Finding the strain along [11-20] under uniaxial stress that gives In4As3P (R3m) its target uniaxial stress

We want the strain along [11-20] under uniaxial stress at which the uniaxial stress of In4As3P (R3m) comes to -1.56 GPa, give or take 0.10 GPa. Calculations with MACE-MPA-0 in MACE should tell us. Keep in mind that the calculations can only be done at -2.4, -1.2, +1.2 and +2.4 %.

First up is +1.2 %, giving 0.72 GPa.

So far the result is too high. We know that more stretching needs more tensile stress, so that points to -2.4 % as the next setting. It gives -1.55 GPa.

Close enough to the target of -1.56 GPa, so we are done after two runs.